We want the strain along [010] under uniaxial stress at which Zr3HfSe12 (Cm) has a uniaxial stress of 1.611 GPa. A deviation of up to 0.400 GPa is acceptable. The calculations use r2SCAN+D3(BJ) in the unnamed code. Only the settings -3, -1.5, +1.5 and +3 % are open to us.

The search starts at −3 %, which gives −4.160 GPa. So far the value is too low. We know that more stretching needs more tensile stress. The search therefore moves to −1.5 %. The result is −1.992 GPa.

A linear estimate from the last two runs points to about +1.0 %. The closest setting we can use is +1.5 %. The result there is 1.834 GPa. The target is reached at +1.5 %, with 1.834 GPa. This took three runs.